# Locating a given density of states near the Fermi level among crystals of the CsCl type that contain palladium

This entry documents a search among 8 crystals of the CsCl type that contain palladium for a density of states near the Fermi level of 0.39 states/eV per atom (tolerance 0.02 states/eV per atom), evaluating candidates individually with LDA in GPAW 26.7.0.

The table below lists, for each candidate, the volume per atom obtained in earlier calculations.

| candidate | volume per atom (Å³) |
|---|---|
| CuPd | 12.632 |
| MgPd | 14.969 |
| LuPd | 18.829 |
| MnPd | 13.937 |
| CaPd | 20.014 |
| FePd | 13.045 |
| InPd | 16.613 |
| ScPd | 16.842 |

Among crystals of the CsCl type that contain palladium, a larger volume per atom has mostly gone with a lower density of states near the Fermi level in earlier results, and the search uses this as a guide.

For LuPd, the first crystal calculated, the density of states near the Fermi level is 0.53 states/eV per atom. To bring the result down, a crystal with a larger volume per atom is chosen, namely CaPd at 20.014 Å³, and it yields 0.39 states/eV per atom. CaPd gives 0.39 states/eV per atom, which meets the target of 0.39 states/eV per atom, after two runs.